Our question is this: which strain along [110] under uniaxial stress brings the uniaxial stress of CsCl (rock salt) to -0.12 GPa, to within 0.03 GPa? To find out, we run calculations with PBEsol in VASP 6.6.1. For this question, the runs are limited to -2, -1, +1 and +2 %. Other settings cannot be computed here.

At -2 %, the first calculation gives -0.25 GPa.

So far the value is too low. Here some physics helps: more stretching needs more tensile stress. Following that, we try -1 % and get -0.12 GPa. This result is within the tolerance, and we are done after two runs.